**Selection from films with (110) faces on the basis of work function**

This memo sets out a search among 8 films with (110) faces for a work function of 4.7 eV within 0.1 eV, calculating one candidate at a time with PBEsol in SIESTA. For each candidate, the mean nearest-neighbour distance from previous calculations is tabulated below.

| candidate | crystal structure | film | mean nearest-neighbour distance (Å) |
|---|---|---|---|
| PdBi2(110) | C2/m | 8.2 Å | 2.786 |
| Ti3Sn3Te2S10(110) | – | 8 Å, Te at the surface | 2.436 |
| AlRu(110) | CsCl type | 16.8 Å | 2.577 |
| ScZn2Ag3(110) | – | 7 Å, Zn at the surface | 2.733 |
| CoNiCu2(110) | Pmmm | 4.1 Å | 2.348 |
| Ti2CuRu(110) | P4/mmm | 6.5 Å | 2.558 |
| La2ZnAu3(110) | – | 8 Å, Zn at the surface | 2.794 |
| V(110) | bcc | 6.4 Å | 2.506 |

Among films with (110) faces, a larger mean nearest-neighbour distance has generally gone with a smaller work function in earlier results, and the search is steered accordingly.

Starting with Ti3Sn3Te2S10(110), the work function comes out at 5.4 eV.

Since the value is too high, the search moves to a larger mean nearest-neighbour distance and takes AlRu(110) (2.577 Å), which yields 4.7 eV.

That identifies the crystal sought. The search is complete after two runs.